**A target minimum direct gap among crystals of three elements**

This section searches 14 crystals of three elements for a minimum direct gap of 8.46 eV within 0.20 eV. Each candidate is calculated in turn with r2SCAN50 in VASP. A relaxation with r2SCAN provides the crystal structures used here.

For all candidates, the mean atomic mass is known in advance, as the following table shows.

| candidate | mean atomic mass (u) |
|---|---|
| ScIn5N6 (P-4m2) | 58.59 |
| MgCd2O3 (P-3m1) | 49.52 |
| MgCN2 (P6_3/mmc) | 16.08 |
| Ga3In2P5 (R3m) | 59.37 |
| Ga4BiP3 (P-43m) | 72.60 |
| ScGa5N6 (P-4m2) | 39.80 |
| Ga3In2N5 (R3m) | 50.88 |
| Bi2TeO6 (Cmce) | 71.28 |
| ScAl5N6 (P-4m2) | 21.99 |
| CaCN2 (P6_3/mmc) | 20.03 |
| MgGeO3 (Cmcm) | 28.99 |
| ZnMoO4 (I4_1/a) | 37.55 |
| Ga4AsP3 (P-43m) | 55.84 |
| CaMoO4 (I4_1/a) | 33.34 |

For crystals of three elements, earlier results link a higher mean atomic mass to a mostly smaller minimum direct gap, and the search relies on this link.

1. The search starts at Ga3In2P5, whose minimum direct gap is 4.03 eV.
2. The value falls short of the target, so we move to MgCN2, whose mean atomic mass of 16.08 u is lower. It gives 8.35 eV.

The result matches the target within the tolerance, which identifies this crystal as the one sought.